Which biaxial strain in the (0001) plane gives MgCdTeS (P3m1) a band gap of 1.29 eV, to within 0.01 eV? Calculations with HSE06@PBE in GPAW are used to find out. Structural relaxation was carried out separately, with PBEsol, prior to these calculations. Consider only -3.6, -2.4, -1.2 and 0 %, since runs at any other setting are not possible here.

A first calculation at 0 % gives 1.39 eV. At the outermost setting the value is too high. The remaining candidates all lie on one side, and the next is -1.2 %. This run gives 1.37 eV. The last step went the right way but not far enough. The next run is at -3.6 %, further on, and gives 1.27 eV. Between -3.6 % and -1.2 % the value passes the target, so the next setting is -2.4 %. The result is 1.32 eV. The search ends without a setting that meets the target 1.29 eV. The results for the neighbouring settings -3.6 % and -2.4 % bracket it, yet both lie outside the tolerance. Setting -3.6 % comes closest, with 1.27 eV. By linear interpolation, the target would be reached at about -3.1 %.